## Finding the biaxial strain in the (100) plane that gives SiGeC14 (Imm2) a chosen volume per atom

Using CHGNet 0.3.0 in the chgnet package, we look for the biaxial strain in the (100) plane at which SiGeC14 (Imm2) has a volume per atom of 6.813 Å³, give or take 0.010 Å³. The available settings are -0.75, 0, +0.75 and +1.5 %. Calculations at any other setting cannot be requested.

Our first setting is -0.75 %. The result is 6.741 Å³. The next run uses 0 %. It was chosen because the value so far is too low and because stretching a crystal usually gives it more volume. The result is 6.814 Å³. That is close enough to 6.813 Å³ to fall within the tolerance, and the search stops after two runs.